**Searching among crystals of space group P-3m1 for a given minimum direct gap**

I wanted to find out which of 10 crystals of space group P-3m1 had a minimum direct gap of 1.962 eV, within 0.090 eV. The candidates were calculated one at a time with WC in SIESTA.

Earlier calculations had given the formation energy for each candidate, as shown in the following table.

```
candidate   formation energy (eV/atom)
NaLiCu2Te2                     -0.4664
KLiCu2Te2                      -0.5321
Sr2CaTe3                       -1.8032
YIn2N3                         -0.7127
Sr2CaSe3                       -2.2048
RbLiCu2Te2                     -0.5362
Sr2CaS3                        -2.4078
Pb3SeS2                        -0.6672
Pb3Te2S                        -0.4658
Na2CuCl3                       -1.4025
```

Among crystals of space group P-3m1, a higher formation energy had mostly come with a smaller minimum direct gap in earlier results, so this trend was followed when picking candidates. First, RbLiCu2Te2 was calculated, giving a minimum direct gap of 0.891 eV. Because the result was too low, the search turned to a lower formation energy. Na2CuCl3, with a formation energy of -1.4025 eV/atom, gave 1.919 eV. This matched the target of 1.962 eV, and the search was stopped.